# Which of the crystals of three elements reaches a given formation energy

The runs below search 15 crystals of three elements for one whose formation energy is -1.48 eV/atom, allowing 0.10 eV/atom either way. Each run covers one candidate and uses optB88-vdW in SIESTA. Below, the candidates are listed with their mean atomic mass, which did not need to be calculated for the search.

| candidate | mean atomic mass (u) |
|---|---|
| TaMoS4 (R3m) | 67.5 |
| Al4AsN3 (Cm) | 28.1 |
| Ag4SbAs (P4mm) | 104.7 |
| K4Bi2O5 (Amm2) | 59.5 |
| Ni2AgSn (Heusler) | 86.0 |
| Na2WO4 (spinel) | 42.0 |
| MgZn5O6 (R3) | 37.3 |
| LiAlO2 (P3m1) | 16.5 |
| ScNbSi2 (Pmn2_1) | 48.5 |
| Al2GeSe (I-42d) | 51.4 |
| ZrHfO4 (C2/m) | 55.6 |
| Mg2Zn3O5 (Imm2) | 32.5 |
| YAlN2 (P3m1) | 36.0 |
| TiSnS4 (P2/m) | 49.1 |
| CoNiPd2 (Cm) | 82.6 |

For crystals of three elements, the mean atomic mass and the formation energy have mostly risen together in earlier results. Those with a higher mean atomic mass tend to have a higher formation energy, and this guides the choice. The search begins with YAlN2, which gives -1.69 eV/atom. That is below the target. The next candidate therefore has a higher mean atomic mass: Na2WO4, at 42.0 u, which gives -2.47 eV/atom. Against the rule of thumb, the result moved away from the target with Na2WO4. The mean atomic mass does not account for everything, so the search goes on. To bring the result up, the search picks a crystal with a higher mean atomic mass: K4Bi2O5 (59.5 u). It gives -1.50 eV/atom. This crystal fits the search, and no further candidates are needed.